At what biaxial strain in the (001) plane does the volume per atom of SrRuO3 (I4/mcm) reach 12.54 Å³, to within 0.01 Å³? We answer this with calculations using MACE-MPA-0 in MACE. In this exercise the calculations can be carried out only at the settings -1, -0.5, 0, +0.5 and +1 %, so the answer must be chosen from among these values.

We begin at -1 % and obtain 12.45 Å³. At this stage the value is too low. It is known that stretching a crystal usually gives it more volume, and so the setting -0.5 % should bring the value closer to the target. The run gives 12.50 Å³.

Drawing a straight line through the last two results, we expect the target near -0.10 %. We therefore run at 0 %, the closest setting available, and obtain 12.55 Å³. Since this is close enough to the target of 12.54 Å³, no further runs are needed.

For reference, every run from this exercise is collected in the following table in the order it was carried out.

| strain (%) | volume per atom (Å³) |
|---|---|
| -1 | 12.45 |
| -0.5 | 12.50 |
| 0 | 12.55 |